The biaxial strain in the (110) plane at which ZnAg2SnS4 (I-42m) reaches a target strain normal to the plane

The question was at which biaxial strain in the (110) plane the strain normal to the plane of ZnAg2SnS4 (I-42m) comes to 1.48 %, within 0.20 %. We answered it with PBEsol calculations in VASP 6.6.1. The accessible settings are restricted to -1.5, -0.75, +0.75 and +1.5 %.

At +0.75 %, the first calculation gave −0.75 %. So far the result is too low. It is known that a crystal that is stretched in a plane usually gets thinner across it. The search therefore moves to −0.75 %. There the value is 0.78 %. Drawing a straight line through the last two results gives about −1.44 % for the target. The closest setting available, −1.5 %, gave 1.59 %. This meets the tolerance. In total, the search required three runs.

The table below lists all runs described above in the order in which they were performed.

```
strain (%)	normal strain (%)
0.75	-0.75
-0.75	0.78
-1.5	1.59
```